## The pressure that brings Hg3AsSe4I (P6_3mc) to a chosen band gap

Which pressure puts the band gap of Hg3AsSe4I (P6_3mc) at 1.870 eV, allowing 0.009 eV either way? Runs with HSE06@PBE in GPAW 26.7.0 provide the answer. The geometries used here were relaxed in advance with PBEsol. The calculations could be run only at 0, 1.5, 3 and 4.5 GPa.

The search begins at 0 GPa, which gives 1.989 eV.

The first run sat at one end of the range of settings, and its result came out too high. That leaves settings on one side only. The next run, at 3 GPa, gives 1.872 eV.

That is within the tolerance, so the search ends here.